Calculations at the PBE+D3(BJ) level with Quantum ESPRESSO 7.5 were used to find the pressure for which the band gap of Rb2S (antifluorite) equals 2.265 eV to within 0.010 eV. The available settings are restricted to 0, 1, 2 and 3 GPa.

The first calculation, performed at 0 GPa, yielded 2.067 eV. The first run was performed at an end of the range of settings and fell short of the target. The remaining candidates therefore lay on one side only, and the calculation was repeated with 2 GPa, giving 2.269 eV. Agreement within the tolerance was thereby reached after two runs, and the search was ended. Interpolation between the runs places a value of exactly 2.265 eV at about 1.96 GPa.